Among 14 crystals of three elements, a crystal with a band gap of 3.87 eV, to within 0.20 eV, was sought. Candidates were calculated one after another with LDA, using SIESTA 5.4.2. These calculations were performed on structures relaxed in advance with HSE06. For all candidates, the mean atomic mass was available beforehand. The values are listed below.

| candidate | mean atomic mass (u) |
|---|---|
| Zn6TeS5 (P31m) | 56.68 |
| CdPbO3 (R-3) | 73.52 |
| MgSiO3 (Cmcm) | 20.08 |
| BaMg2As2 (P-3m1) | 67.16 |
| ZrGeO4 (I4_1/a) | 37.98 |
| MgSiO3 (R-3) | 20.08 |
| CuSbS2 (Pnma) | 62.36 |
| AlAgSe2 (I-42d) | 73.20 |
| Pb2Bi2O7 (Fd-3m) | 85.85 |
| ScTaO4 (P2/c) | 48.32 |
| SrCa4O5 (C2/m) | 32.79 |
| KTaO3 (cubic perovskite) | 53.61 |
| Cu2GeS3 (Cc) | 49.32 |
| Al2BAs3 (Imm2) | 48.26 |

In earlier results for crystals of three elements, crystals whose mean atomic mass was higher mostly had a smaller band gap. Candidates were chosen with this in mind.

1. CuSbS2 was calculated first, and its band gap was found to be 0.80 eV.
2. As the value fell short of the target, the next candidate was ZrGeO4, whose mean atomic mass was lower at 37.98 u. The result was 3.83 eV.

This crystal matched the target of 3.87 eV, and the search ended after two runs.